The task is to find, among 12 crystals of space group P-4m2, a crystal whose longitudinal speed of sound is 2.96 km/s, with a tolerance of 0.10 km/s. Each candidate is calculated in turn using PBEsol in VASP. The candidates, with their known mean atomic mass, are listed in the following table.

| candidate | mean atomic mass (u) |
|---|---|
| In3CuP2Te2 | 90.6 |
| AlInSbP | 73.6 |
| ZrTiCo2Sb2 | 83.4 |
| Ga3CuP2Te2 | 73.7 |
| Al3CuP2S2 | 33.8 |
| LiAgPbN2 | 70.0 |
| Al3InAs2N2 | 46.7 |
| LiIn3As2Se2 | 82.4 |
| NaIn3Sb2Te2 | 108.3 |
| Al2CS | 24.5 |
| Al3CuP2Te2 | 57.7 |
| Ga2AsP | 61.3 |

For crystals of space group P-4m2, previous results indicate that the longitudinal speed of sound is mostly lower where the mean atomic mass is higher. The search makes use of this when choosing the next crystal.

For the first candidate, Al3InAs2N2, the longitudinal speed of sound comes out at 6.11 km/s. Since the value exceeds the target, the next candidate should have a higher mean atomic mass. This is In3CuP2Te2, at 90.6 u, which yields 4.08 km/s. As the result lies above the target, the next choice is NaIn3Sb2Te2, with a higher mean atomic mass of 108.3 u. It gives 2.92 km/s. Since this agrees with 2.96 km/s, the crystal sought has been found, after three runs.